Searching crystals of two elements for a wanted value of bulk modulus

The target was a bulk modulus of 58.28 GPa, with a tolerance of 8.00 GPa, and the candidates were 10 crystals of two elements. Each run used MACE-MPA-0 in MACE and covered a single candidate. Each candidate's volume per atom had been calculated earlier. The values were as follows.

```
candidate,structure,volume per atom (Å³)
Ru5Re3,Pmm2,14.304
ZnSe,wurtzite,23.809
Fe3W,Fm-3m,12.417
Ti5Ni3,P4/mmm,14.483
GaRu3,P6_3/mmc,14.099
RbF,CsCl type,20.604
GeO,rock salt,13.697
AuPd,P4/mmm,16.765
Al7Co,Pmmm,15.085
Co7Rh,Amm2,11.433
```

Among crystals of two elements, earlier results showed that the bulk modulus was mostly lower where the volume per atom was larger. The search followed this trend.

The search started with Ru5Re3. Its bulk modulus was 357.76 GPa.

Being too high, the result led to the choice of ZnSe, a crystal with a larger volume per atom of 23.809 Å³, which yielded 58.78 GPa.

This crystal met the target within the tolerance, and the search ended after two runs.